At what pressure does the band gap of SiO2 (Fd-3m) reach 7.200 eV, within 0.005 eV? Calculations with HSE06 in VASP answer this. Structures were relaxed beforehand with PBE. Only 0, 1.5, 3 and 4.5 GPa can be used as settings.

At 0 GPa, the first result is 7.109 eV. An extreme setting was tried first. The value it gave was too low. Only one direction is left open. With 1.5 GPa, the value is 7.145 eV. The last step went the right way but not far enough. The next run is at 3 GPa, further on. It gives 7.174 eV. By a straight line through the last two results, the target lies at about 4.3 GPa. 4.5 GPa is the nearest setting that can be used. It gives 7.201 eV. The result meets the target within the tolerance. No further runs are needed.